The goal is a volume per atom of 25.86 Å³ for Al2InSbAs2 (Imm2), within 0.01 Å³. We vary the strain along [010] under uniaxial stress and calculate with LDA in CP2K. Calculations are available only at -0.8, 0, +0.8 and +1.6 %.

Run one uses 0 % and gives 25.76 Å³. The value so far is too low. Since stretching a crystal usually gives it more volume, the next run uses +0.8 %. It gives 25.86 Å³. It matches the target of 25.86 Å³ within the tolerance. No further runs are needed.